## Pressure needed for a given mean nearest-neighbour distance in TaCo6Mo (P4/mmm)

We look for the pressure that brings the mean nearest-neighbour distance of TaCo6Mo (P4/mmm) to 2.483 Å, within 0.001 Å, using PBEsol calculations in GPAW. The accessible settings are limited to 0, 2.5, 5, 7.5 and 10 GPa.

Starting at 10 GPa, the result is 2.471 Å.

7.5 GPa is chosen next, because the value is too low and pressure usually brings the atoms closer together. It gives 2.477 Å.

A straight line through the last two runs reaches the target at about 5.0 GPa. The nearest available setting is 5 GPa, which gives 2.483 Å.

The target 2.483 Å is met within the tolerance, and the search ends.